Finding the share of Sb replaced by As that gives Al8In2Sb5P5 (Cm) a chosen mean nearest-neighbour distance

The share of Sb replaced by As is adjusted until the mean nearest-neighbour distance of Al8In2Sb5P5 (Cm) lies within 0.003 Å of 2.461 Å. Each run uses MACE-MPA-0 as implemented in MACE 0.3.16. Only the settings 0, 20, 60, 80 and 100 % are accessible in the calculations.

At 0 %, the result is 2.473 Å.

The first run was made at an extreme setting. Its result was too high. This left only the settings on one side as candidates. The next choice was 20 %, which gave 2.462 Å.

The target was 2.461 Å, and this result lies within the tolerance. The search therefore ends.